The question here is which of 9 crystals of space group Cm that contain sulfur has a band gap of 1.8 eV, within 0.1 eV. I calculated the band gap for one candidate at a time with PBEsol in GPAW. Earlier calculations give the formation energy for every candidate, as shown below.

| candidate | formation energy (eV/atom) |
|---|---|
| ZnCd4Se4S | −0.59 |
| Hg4Se3S | −0.22 |
| Zn3Cd3Te5S | −0.41 |
| Cu2SnS3 | −0.32 |
| Zn2BeHg3S6 | −0.49 |
| Mg3Cd3SeS5 | −1.00 |
| Cd4Se3S | −0.58 |
| Mg2Zn2Te3S | −0.69 |
| Zn4Se3S | −0.70 |

The choice was guided by earlier results for crystals of space group Cm that contain sulfur, in which a higher formation energy mostly came with a smaller band gap.

A first calculation for Zn3Cd3Te5S gave 0.6 eV.

The value was too low. Zn4Se3S has a lower formation energy (−0.70 eV/atom) and gave 1.4 eV.

This is too low, so I turned to a crystal with a lower formation energy: Mg3Cd3SeS5, whose formation energy is −1.00 eV/atom. It gave 1.8 eV.

Its value matches the target of 1.8 eV within the tolerance, so this is the crystal I was looking for.